# Finding the pressure that gives Sb4Te5Se (Cm) a chosen change in volume per atom

What pressure brings the change in volume per atom of Sb4Te5Se (Cm) to -6.5 %? We accept anything within 0.3 % and find it with rev-vdW-DF2 calculations in Quantum ESPRESSO 7.5. The settings we can run are 1, 2, 3 and 4 GPa, and those are the only ones available to us.

At 4 GPa, our first calculation comes out at -10.3 %. Starting at the edge of the available settings gave a value below what we want. Nothing lies past that edge, so the search can only continue inward, with 3 GPa. That run gives -8.4 %. From the last two runs, a linear estimate says about 2.0 GPa. We go to 2 GPa, as close as we can get, and the result is -6.3 %. That is within the tolerance of the target, so the search ends here.